**On the mean nearest-neighbour distance of crystals of space group P-6m2 and the search for a target value**

To identify which of 12 crystals of space group P-6m2 has a mean nearest-neighbour distance of 2.1976 Å within 0.0300 Å, we compute the mean nearest-neighbour distance of individual candidates sequentially with PBE in VASP. The candidates and their known mean atomic mass are listed as follows.

| candidate | mean atomic mass (u) |
|---|---|
| Ni4WMo3 | 88.3 |
| In3Pd8Sn | 109.5 |
| TaMo5N6 | 62.1 |
| Tl3BrF2 | 121.8 |
| NbWMoC3 | 68.1 |
| LaDyRu6BC3 | 79.6 |
| InCu2Ag3 | 94.3 |
| CoNiSeS | 57.2 |
| Ni2TeSe | 81.0 |
| Ba6MgSc | 111.7 |
| ZnCuO2 | 40.2 |
| Ta3Mn3Sn2 | 118.1 |

Within crystals of space group P-6m2, a higher mean atomic mass has mostly been found together with a larger mean nearest-neighbour distance in previous results, and this observation informs which candidate is examined next. The first candidate is In3Pd8Sn, with a calculated mean nearest-neighbour distance of 2.7068 Å. With the result too high, Ni2TeSe is selected for its lower mean atomic mass (81.0 u). Its calculated value is 2.5692 Å. The value lies above the target. The next candidate, TaMo5N6, has a lower mean atomic mass of 62.1 u and gives 2.1893 Å. With this result, the desired crystal has been found after three runs in total.